Goal: find the biaxial strain in the (001) plane at which NaGe3P3 (Pmc2_1) has a minimum direct gap of 1.487 eV, give or take 0.020 eV. Method: PBE in VASP 6.6.1. The runs are limited to the following settings: -3, -2, -1 and 0 %.

The first calculation, at 0 %, gives 1.428 eV.

The value from the first run is too low, and that run used the end setting of the range. So the only settings worth trying are on the opposite side. With -1 % the result is 1.526 eV.

The target of 1.487 eV lies between the results for -1 % and 0 %, which are neighbouring settings, but neither result is within the tolerance. The closest is -1 %, with 1.526 eV. A straight line between the two results reaches the target at about -0.6 %.